The aim is to identify the biaxial strain in the (001) plane for which the volume per atom of Si3GeO8 (Pmmm) equals 8.261 Å³ to within 0.020 Å³. This is addressed by calculations with VASP at the PBEsol level. The settings accessible to the calculations are restricted to 0, +0.8, +1.6 and +2.4 %.

Starting at +1.6 %, the calculation yields 8.478 Å³.

The last value was found to be too high. This points to the side of +0.8 %, because stretching a crystal usually gives it more volume, and a value of 8.364 Å³ was obtained with that setting.

The straight line through the two latest values crosses the target at roughly +0.08 %. Accordingly, 0 % is chosen as the nearest available setting, and 8.251 Å³ is obtained.

This is within the tolerance of the target, 8.261 Å³, and the search was ended after three runs.